Problem: find the pressure for which the volume per atom of Cd4TeSeS2 (Pm) equals 28.33 Å³ within a tolerance of 0.05 Å³. Calculations use PBE+D3(BJ) in CP2K 2026.2. Consider only 0, 0.5, 1, 1.5 and 2 GPa, since runs at any other setting are not possible here.

The run at 2 GPa returns 27.31 Å³.

The current result is too low. It is known that pressure lowers the volume per atom. The search therefore moves to 1.5 GPa, which gives 27.55 Å³.

The line through the two most recent results meets the target at roughly -0.12 GPa. Rounded to an available setting, this is 0 GPa, giving 28.33 Å³.

This meets the target of 28.33 Å³ within the tolerance. The search ends after three runs.

The runs described above are listed below in the order in which they were made.

| pressure (GPa) | volume per atom (Å³) |
|---|---|
| 2 | 27.31 |
| 1.5 | 27.55 |
| 0 | 28.33 |